The aim is to find the biaxial strain in the (0001) plane for which SrMg2As2 (P-3m1) has a volume per atom of 24.60 Å³, to within 0.07 Å³. Calculations with PBE, carried out in VASP 6.6.1, serve this purpose. Calculations can be performed only at the following settings: -3, -2, -1 and 0 %.

The search begins at 0 %, where the result is 25.46 Å³.

The result so far is too high. The relation that stretching a crystal usually gives it more volume determines the side on which the search continues, and the calculation at -2 % yields 24.73 Å³.

The last step went in the right direction but not far enough. The next run is therefore made at -3 %, further along, and gives 24.36 Å³.

Between the neighbouring settings -3 % and -2 % the computed value passes through the target of 24.60 Å³, but neither calculation comes within the tolerance. The best available result is that of -2 %, at 24.73 Å³, while a linear estimate between the two places the target near -2.4 %.

For reference, the runs are tabulated below in the order of their execution.

```
strain (%),volume per atom (Å³)
0,25.46
-2,24.73
-3,24.36
```